At which pressure does the volume per atom of Na9Ga4 (Cmcm) come to 22.4 Å³, within 0.2 Å³? This is answered with calculations using PBEsol in the unnamed plane-wave code. The choice is limited to 0, 1, 2 and 3 GPa, because runs were possible only at these settings.

Starting at 0 GPa gives a value of 25.8 Å³. Up to this point the value was too high. It is known that pressure lowers the volume per atom, so the search moved to 2 GPa and obtained 23.3 Å³.

A straight line through the last two runs reaches the target at about 2.7 GPa. The nearest available setting is 3 GPa, which gives 22.5 Å³. This is within the tolerance, so the search ended after three runs.